The aim is to find, among 9 crystals that contain zinc, one whose density equals 4.3 g/cm³ within 0.1 g/cm³. Candidates are calculated one at a time with PBE, using the unnamed plane-wave code. The table below gives the known mean atomic mass for every candidate.

| candidate | structure | mean atomic mass (u) |
|---|---|---|
| Zr2ZnN2 | P4/mmm | 55.17 |
| Zn4SeS3 | I-42m | 54.58 |
| Mg3Zn2O5 | Immm | 28.37 |
| ZnCd2O3 | P3m1 | 56.37 |
| MgZn3Te4 | P-4m2 | 91.36 |
| Na3Zn2N | P6/mmm | 35.62 |
| ZnGeO2 | R-3m | 42.50 |
| MgZn3Te4 | P-43m | 91.36 |
| Mg3ZnO4 | P4/mmm | 25.29 |

For crystals that contain zinc, earlier results indicate that the density is mostly higher where the mean atomic mass is higher. This trend guides the search.

As the first candidate, Mg3Zn2O5 has a density of 4.8 g/cm³. Being above the target, the result calls for a lower mean atomic mass. The next candidate, Mg3ZnO4 at 25.29 u, gives 4.3 g/cm³. This matches the target of 4.3 g/cm³, so the search ends with this crystal.